The strain along [1-100] under uniaxial stress at which the volume per atom of Ti (hcp) reaches 17.64 Å³, within 0.01 Å³, was sought by calculations at the MEAM level with LAMMPS 22 Jul 2025. No runs can be carried out except at 0, +0.5, +1 and +1.5 %.

Initially, 0 % was used, and 17.61 Å³ was obtained.

A value that is too low has been obtained up to this point. Since stretching a crystal usually gives it more volume, the setting +1 % is selected next, and the result is 17.68 Å³.

The last two results, joined by a straight line, place the target at about +0.43 %. At +0.5 %, the nearest setting available, 17.64 Å³ was obtained.

The tolerance is met, and the search is concluded with three runs in total.

The following table lists every run in the sequence in which it was carried out.

```
strain (%)  volume per atom (Å³)
0                          17.61
1                          17.68
0.5                        17.64
```